# Adjusting biaxial strain in the (111) plane to reach a target minimum direct gap for RbCl (CsCl type)

The aim here is to find the biaxial strain in the (111) plane for which RbCl (CsCl type) has a minimum direct gap of 5.394 eV, to within 0.007 eV. Calculations were carried out with Quantum ESPRESSO 7.5 at the r2SCAN level. Prior to these calculations, the geometries were optimised with PBE. Runs are available at 0, +1, +2 and +3 % and at no other settings.

At 0 %, the calculated value is 5.488 eV. Since the first run was made at an extreme setting and the value obtained was too high, the remaining settings all lie on one side. Of these, +1 % is the next, and it gives 5.444 eV.

From the last two runs, a linear estimate puts the target at approximately +2.1 %. At +2 %, the closest available setting, the value is 5.395 eV. This lies within the tolerance, and the search ends here.